Screening crystals of space group P3m1 for a chosen effective electron mass

Which of 8 crystals of space group P3m1 has an effective electron mass of 0.053 mₑ, within 0.010 mₑ? I calculated the effective electron mass with WC in GPAW, one candidate at a time. The structures used here were relaxed beforehand with PBEsol. For each candidate, the minimum direct gap is already known from earlier calculations. I collect these values in the following table.

| candidate | minimum direct gap (eV) |
|---|---|
| Al2GaSb3 | 0.48 |
| GaInN2 | 0.31 |
| Al2GaAs3 | 1.06 |
| Zn3Cd3SeS5 | 1.11 |
| MgZn2Te3 | 1.28 |
| Si3GeC4 | 3.22 |
| Al2GaP3 | 2.05 |
| MgCd3Sn4O8 | 0.95 |

I relied on a trend seen in earlier results for crystals of space group P3m1: where the minimum direct gap is larger, the effective electron mass is mostly larger as well. For the first candidate, MgCd3Sn4O8, the effective electron mass is 0.712 mₑ. The result lies above the target, so the next candidate was GaInN2, with a smaller minimum direct gap of 0.31 eV. Its result is 0.053 mₑ. This crystal meets the target of 0.053 mₑ, and I ended the search here.